### Selecting from crystals with the rutile structure by density

The aim is to find, among 14 crystals with the rutile structure, a crystal whose density is 9.19 g/cm³ to within 0.20 g/cm³. Candidates are calculated one after another using PBEsol in VASP.

Known values of mean atomic mass for the candidates are listed in the following table.

| candidate | mean atomic mass (u) |
|---|---|
| PbF2 | 81.7 |
| PbH2 | 69.7 |
| Zr2O | 66.1 |
| PtS2 | 86.4 |
| MgSe2 | 60.7 |
| GeBr2 | 77.5 |
| PtSe2 | 117.7 |
| Pt2Rh | 164.4 |
| VO2 | 27.6 |
| MgF2 | 20.8 |
| TiTe2 | 101.0 |
| WSe2 | 113.9 |
| WS2 | 82.7 |
| MgH2 | 8.8 |

The selection is guided by a trend seen in earlier results for crystals with the rutile structure: those with a higher mean atomic mass tend to have a higher density.

Calculation begins with MgSe2, which gives 4.16 g/cm³. Since the value falls short of the target, the next candidate has a higher mean atomic mass. This is PtSe2 (117.7 u), which yields 9.08 g/cm³. This is the crystal that was sought, and the search ends here.